Here we look for a pressure that brings the minimum direct gap of BaS (rock salt) to 1.85 eV. The tolerance is 0.02 eV. The runs use WC in Elk. Before these calculations, the structures had been relaxed with PBEsol. Pick from 0, 2, 4 and 6 GPa. Those are the only settings we can run.

Our first setting is 0 GPa. It gives 2.14 eV. The first run sat at one end of the settings, and the value was too high. There is nowhere to go but the other way. So the next run uses 2 GPa, which gives 2.03 eV. Draw a straight line through the last two results. It hits the target near 5.3 GPa. We run at 6 GPa, the closest setting we have, and get 1.84 eV. The search ends here, after three runs, since this result meets the target within the tolerance.